Which of the crystals of two elements meets a set elastic constant C13

The goal is an elastic constant C13 of 15.7 GPa, within 2.0 GPa, among 12 crystals of two elements. Each candidate is calculated in turn, using r2SCAN+D3(BJ) in GPAW 26.7.0. From earlier calculations, the volume per atom of every candidate is already known:

```
candidate	volume per atom (Å³)
SiS2 (P4_2/nmc)	20.72
HgCl (I4/mmm)	27.13
GaP (wurtzite)	20.30
GaAs (wurtzite)	22.57
ZrTe2 (CdI2 type)	30.49
AlN (wurtzite)	10.35
AuBr (P4_2/ncm)	27.69
HfSe2 (CdI2 type)	25.03
AlAs (wurtzite)	22.65
AsI3 (R-3)	38.28
CdS (wurtzite)	24.97
GeS2 (P4_2/nmc)	22.12
```

Guiding the search is a trend seen earlier in crystals of two elements, whose members with a larger volume per atom mostly show a lower elastic constant C13. For AlAs, the first candidate, the result is 37.2 GPa. Too high. Moving to a larger volume per atom, we try AuBr (27.69 Å³) and get 14.6 GPa. This crystal is the one sought, so the search ends after two runs.